The search described here concerns the biaxial strain in the (010) plane at which the minimum direct gap of Si3GeO8 (Cmmm) attains 4.04 eV, allowing a deviation of 0.07 eV. It relies on calculations with r2SCAN, run in VASP. The atomic positions and cell shapes were taken from earlier relaxations carried out with PBE. Results can be obtained at -3, -1.5, 0, +1.5 and +3 %, and at no other settings.

At 0 %, the first run produces a value of 4.34 eV.
This value is too high, and a single run does not indicate in which direction to proceed. A second run is therefore made at +1.5 %, giving 3.99 eV.
This value lies within the tolerance, and the search concludes.
Interpolating between the calculated points, the target of exactly 4.04 eV would be reached at approximately +1.29 %.